At what pressure is the lattice parameter a of AlN (wurtzite) equal to 3.092 Å, within 0.001 Å? PBEsol calculations in ABINIT 10.8.3 give the answer. The search is limited to 0, 1.5, 3, 4.5 and 6 GPa, as runs at other settings are not possible.

At 0 GPa the result is 3.113 Å. The value so far is too high. Since pressure usually shortens the lattice parameters, the next setting is 1.5 GPa. It gives 3.106 Å.

The last two results, joined by a straight line, hit the target at about 4.5 GPa. A run at 4.5 GPa, the nearest setting, gives 3.092 Å. Close enough to the target. Search finished after three runs.